**Searching point defects in crystals that contain iodine for a target substitution energy**

The search covers 9 point defects in crystals that contain iodine, looking for a substitution energy of −0.467 eV with a tolerance of 0.100 eV. Each candidate is calculated separately with r2SCAN in the unnamed code. The following table collects the distance to the site's neighbours of each candidate from earlier calculations.

| candidate | crystal structure | defect | mean distance to neighbours (Å) |
|---|---|---|---|
| ZnAg2I4 | Pmn2_1 | Cd-doped, cell of 28 atoms | 2.81 |
| Mg2AsI | P3m1 | Li-doped, −0.75% biaxial strain in the (0001) plane, cell of 36 atoms | 2.51 |
| MgCdPI | P3m1 | As-doped, −1% biaxial strain in the (0001) plane, cell of 36 atoms | 2.54 |
| Cs2PtI6 | Fm-3m | Ga-doped, cell of 36 atoms | 2.81 |
| ThSnI6 | P-31c | Y-doped, cell of 32 atoms | 3.04 |
| ZnI2 | – | Br-doped, sheet, cell of 36 atoms | 2.45 |
| Ba2I2O | Ibam | P-doped, cell of 50 atoms | 2.99 |
| K3I2Cl | P-3m1 | S-doped, cell of 24 atoms | 3.36 |
| Cs2SnI5Br | I4mm | Sb-doped, cell of 36 atoms | 2.89 |

Earlier results for point defects in crystals that contain iodine show that those with a larger distance to the site's neighbours mostly have a higher substitution energy, and this guides the choice of candidates.

1. For As-doped MgCdPI, the first candidate, the result is 0.023 eV.
2. The value is too high, which points to a smaller distance to the site's neighbours. The next candidate, Br-doped ZnI2 at 2.45 Å, gives −0.440 eV.

This is the crystal sought, and the search ends.